Tuning the density of GaN (wurtzite) by biaxial strain in the (0001) plane

This section describes a search for the biaxial strain in the (0001) plane that brings the density of GaN (wurtzite) to 5.979 g/cm³, with a tolerance of 0.010 g/cm³. All runs use PBEsol in VASP 6.6.1. The available settings are limited to -1.6, -0.8, 0, +0.8 and +1.6 %, and no runs are possible at other values.

The initial setting is 0 %, for which the calculation gives 6.120 g/cm³.

Because stretching a crystal usually lowers its density and the current value is too high, +0.8 % is chosen for the next run. It yields 6.046 g/cm³.

A linear estimate places the target at about +1.52 %. Since +1.6 % is the nearest setting available, the next run is made there, with a result of 5.974 g/cm³.

This result is accepted as within the tolerance, and the search is concluded.